This search finds the share of Pb replaced by Cd for which PbS (rock salt) reaches a mean nearest-neighbour distance of 2.948 Å, with a tolerance of 0.010 Å. Runs use MACE-MPA-0 in MACE 0.3.16. The answer must come from runs at 0, 25, 50, 75 and 100 %, since these are the only settings that can be computed.

A first calculation at 0 % yields 3.010 Å.

The first run already used a setting at the end of the range, and its value came out too high. That leaves only the settings on one side of it, so the next run uses 25 %. It gives 2.954 Å. That meets the target within the tolerance. The search stops here after two runs.